Selecting from crystals that contain aluminium by elastic constant C33

We have 11 crystals that contain aluminium and want one with an elastic constant C33 of 69.7 GPa, within 7.0 GPa. The elastic constant C33 is calculated for one candidate at a time, with HSE06 using VASP. The following table shows the formation energy of the candidates, as found in earlier calculations.

| candidate | structure | formation energy (eV/atom) |
|---|---|---|
| Al4GaAs3N2 | I-4m2 | −0.518 |
| AlAgS2 | P3m1 | −0.813 |
| AlCd2AgSe4 | I-42m | −0.768 |
| Al4GaAs3P2 | I-4m2 | −0.625 |
| AlCd2AgTe4 | I-42m | −0.543 |
| Al4CSN2 | I-42m | −0.966 |
| AlAgTe2 | P-4m2 | −0.469 |
| AlAgHg2Te4 | I-42m | −0.389 |
| AlCuTe2 | I-42d | −0.513 |
| Al4CN2O | I-42m | −1.433 |
| AlCuSe2 | I-42d | −0.823 |

Earlier results for crystals that contain aluminium show that those with a higher formation energy mostly have a lower elastic constant C33, and this guides the choice of candidates.

First we calculate AlCuTe2 and obtain 81.4 GPa.

This is too high, so a crystal with a higher formation energy comes next: AlAgTe2, with −0.469 eV/atom. It gives 63.5 GPa.

Since the result lies within the tolerance of the target, this is the crystal we were searching for.